## Setting the mean nearest-neighbour distance of BN (P6_3/mmc) by strain along [1-100] under uniaxial stress

For BN (P6_3/mmc), we look for the strain along [1-100] under uniaxial stress that brings the mean nearest-neighbour distance to 1.453 Å, to within 0.001 Å, using GFN1-xTB calculations in tblite. The available settings are limited to 0, +1.2, +2.4 and +3.6 %.

The first run, at +1.2 %, gives 1.450 Å.

So far the result is too low, and stretching a crystal usually moves its atoms apart. That points to +2.4 %, and the run there gives 1.453 Å.

This result is within tolerance, and the search is done.